Tuning the band gap of SrTe (rock salt) by share of Te replaced by S

This exercise finds the share of Te replaced by S giving SrTe (rock salt) a band gap of 1.57 eV, within 0.04 eV. All runs are PBEsol calculations in VASP 6.6.1. Only the settings 0, 25, 50, 75 and 100 % are available for runs.

A first run at 100 % returns 2.28 eV.

The first result, taken at an end of the range, was too high. This leaves only one direction open. Running with 50 % gives 1.75 eV.

Fitting a straight line to the last two results puts the target near 33 %. The run at 25 %, the nearest setting, gives 1.67 eV.

The step helped but was too small. At 0 % the result is 1.55 eV.

The value is close enough to the target, so the search ends after four runs.

For exactly 1.57 eV, interpolation between the runs gives a setting of about 4.2 %.